## Finding a crystal with a set formation energy among crystals that contain palladium

Which of 11 crystals that contain palladium has a formation energy of −0.503 eV/atom, within 0.020 eV/atom? We calculate the formation energy one candidate at a time with PBE in Quantum ESPRESSO. We start from the volume per atom of each candidate, known from earlier calculations:

| candidate | structure | volume per atom (Å³) |
|---|---|---|
| FePd3 | Pmmn | 14.7 |
| NbPdSi | Pnma | 15.3 |
| Zr3Ni2PdSi3 | P3m1 | 17.7 |
| Ni2Pd2SiGe3 | Pm | 14.8 |
| ScTaPd2Sn2 | R3m | 20.9 |
| TiPdSi2 | Pmn2_1 | 14.6 |
| Sr4PdO6 | R-3c | 15.2 |
| Ni3PdSi3Ge | Pm | 13.3 |
| Cr6PdIr | P-6m2 | 12.6 |
| MgPd3 | Cu3Au type | 15.6 |
| PdRuSi | P-62m | 14.2 |

Earlier results for crystals that contain palladium point to a trend. A larger volume per atom mostly comes with a lower formation energy, so we pick candidates accordingly.

For Ni3PdSi3Ge, the first crystal calculated, the formation energy is −0.429 eV/atom. The value is above the target. A larger volume per atom is therefore sought, and PdRuSi (14.2 Å³) is calculated next, giving −0.394 eV/atom. PdRuSi does not follow the rule of thumb: its result lies further from the target. Other things besides the volume per atom matter, and the search continues. Since the last result is too high, tried TiPdSi2 (a larger volume per atom, 14.6 Å³) and got −0.512 eV/atom. This crystal meets the target, and the search ends after three runs.